This search looked for an ionisation energy of 7.00 eV, within 0.20 eV, among 14 films that contain silicon. The ionisation energy was computed candidate by candidate with HSE06@PBE in GPAW. Structure relaxation had been done earlier with LDA.

Each candidate's band gap, as obtained in earlier calculations, is given in the following table.

| candidate | crystal structure | film | band gap (eV) |
|---|---|---|---|
| SiO2(001) | P4_12_12 | 5.1 Å | 5.3 |
| Si5Se2O8(001) | – | 9 Å, Se at the surface | 3.5 |
| Si2N2O(010) | Cmc2_1 | 8.2 Å | 4.5 |
| SiPbO4(100) | Pmn2_1 | 6.0 Å | 1.8 |
| SiSn(0001) | R-3m | 20.6 Å, H-capped | 1.1 |
| Si15Sb2N18(0001) | – | 7 Å, Sb at the surface | 2.4 |
| Si2Ge3Sn(010) | Imm2 | 12.0 Å, H-capped | 1.2 |
| MgSiO3(001) | Pnma | 9.5 Å | 5.4 |
| SiGeN2O(100) | P2_1 | 4.8 Å | 4.4 |
| ZnSiN2(11-20) | R3m | 6.1 Å | 2.8 |
| ZrSiO4(110) | I4_1/amd | 7.0 Å | 6.3 |
| SiGe4(100) | C2/m | 17.1 Å, H-capped | 1.3 |
| SiGeSnN4(010) | P2_1/m | 6.2 Å | 1.8 |
| HfSiC2(11-20) | P3m1 | 6.7 Å | 2.0 |

For films that contain silicon, earlier results indicated that the ionisation energy was mostly higher when the band gap was larger. Candidates were picked on that basis.

The first candidate was SiGeN2O(100), with a calculated ionisation energy of 7.82 eV. Since the value exceeded the target, Si5Se2O8(001) was chosen for its smaller band gap of 3.5 eV. Its result was 7.21 eV. A straight line through the two latest results set the target near a band gap of 3.2 eV, so ZnSiN2(11-20), at 2.8 eV, was calculated next. It gave 6.57 eV. Across three runs, the closest result was 7.21 eV, obtained for Si5Se2O8(001). The search rule and these results indicated that the wanted crystal should have a band gap between 2.8 eV and 3.5 eV. None of the untried candidates fell between these values, so the search ended without a match.